Screening crystals that contain aluminium for a target band gap

Among 13 crystals that contain aluminium, one with a band gap of 3.1 eV to within 0.1 eV is sought. Candidates are calculated one after another, using PBEsol in PySCF. Before these calculations, all structures were relaxed with PBE. The table below gives the known mean atomic mass of every candidate.

```
candidate   structure  mean atomic mass (u)
Al2AsP         P4/mmm                    40
Al4SbAs3         Pmm2                    57
AlIn3AsP3         R3m                    67
Al4AsP3         P-43m                    34
Al10WMo          P312                    46
AlRu3W3Si2      P-62m                   104
ScAl2GaO6       P-3m1                    26
AlBN2            P3m1                    16
AlInAs2         P-4m2                    73
TaAlRu2       Heusler                   103
AlInP2            R3m                    51
AlIn3AsN3         R3m                    61
AlGaIn2As4       Pmm2                    78
```

Earlier results for crystals that contain aluminium show that those with a higher mean atomic mass mostly have a smaller band gap. This guides the choice of candidates.

The first calculation, for Al10WMo, gives 0.0 eV.

As the result lies below the target, AlBN2 is chosen next for its lower mean atomic mass of 16 u. It yields 4.1 eV.

The last two results, taken on a straight line, reach the target at a mean atomic mass of approximately 23 u. The candidate closest to this value is ScAl2GaO6 (26 u), for which the result is 3.1 eV.

The result agrees with the target of 3.1 eV within the tolerance, and this crystal is therefore the one that was sought.